Among 12 crystals of two elements, which one has a maximum zone-centre phonon frequency without LO shift of 183 cm⁻¹ to within 30 cm⁻¹? I find out by calculating candidates one by one with PET-OMAD-S, in UPET. The following table collects the volumes per atom of the candidates, taken from earlier calculations.

| candidate | volume per atom (Å³) |
|---|---|
| Pd5Pt3 (R-3m) | 14.657 |
| Bi3Sb (R3m) | 33.257 |
| InAs (NiAs type) | 23.044 |
| Mg4Sc (I4/m) | 22.624 |
| NiS (NiAs type) | 12.741 |
| WO3 (P6/mmm) | 15.049 |
| Si3C (R-3m) | 15.233 |
| HgPt3 (Cu3Au type) | 15.997 |
| ReMo (P3m1) | 15.081 |
| Au7Pd (Cmmm) | 16.594 |
| Ge7C (C2/m) | 19.698 |
| AlN (P4_2/mnm) | 10.900 |

For crystals of two elements, earlier results show that a lower maximum zone-centre phonon frequency without LO shift mostly comes with a larger volume per atom. This guides my choice among the candidates.

1. Beginning with Pd5Pt3, I get 239 cm⁻¹.
2. That is too high, so I turn to a crystal with a larger volume per atom: HgPt3, whose volume per atom is 15.997 Å³. It gives 174 cm⁻¹.

The search is complete after two runs, since this is the crystal sought.